Suppose we need the mean nearest-neighbour distance of LiBiI4 (Imma) to be 3.064 Å, to within 0.001 Å. At which biaxial strain in the (001) plane does that happen? Calculations with PET-OMat-S in UPET 0.3.1 can tell us. You cannot pick any value you like here. Runs are possible at -1, -0.5, 0, +0.5 and +1 %, and at no other settings.

At 0 %, the first run comes out at 3.060 Å.

So far the value is too low. Since stretching a crystal usually moves its atoms apart, the next setting should lie on the side this points to, so we try +0.5 %. It gives 3.064 Å. We are now within the tolerance, which ends the search after two runs.